Among 13 crystals that contain silicon, which one has a minimum direct gap equal to 5.4 eV, to within 0.1 eV? We answer this by calculating the minimum direct gap of candidates in turn, using WC in Elk. All geometries were taken from earlier relaxations with PBEsol. We start from the following table, which gives the known mean atomic mass of each candidate.

```
candidate     structure  mean atomic mass (u)
Sr2Si      antifluorite                  67.8
TiSi2C3            P3m1                  23.3
SiSnC2            P-4m2                  42.7
ZnSiAs2           I-42d                  60.8
SiO2             rutile                  20.0
Ca2Si      antifluorite                  36.1
Si7Ge              Pmm2                  33.7
OsSi              P2_13                 109.2
RuSi              P2_13                  64.6
TiSi5C6            P3m1                  21.7
Si2Ge             P-3m1                  42.9
Si2Ge              P3m1                  42.9
Si7Sn              Pmm2                  39.4
```

Earlier results for crystals that contain silicon show that those with a higher mean atomic mass mostly have a smaller minimum direct gap. We use this to guide the choice.

Take Si7Sn first. Its calculated minimum direct gap is 0.3 eV. Too low, so a lower mean atomic mass is wanted. We take SiO2 (20.0 u), which yields 5.4 eV. This is the crystal that meets the target of 5.4 eV, and we stop after two runs.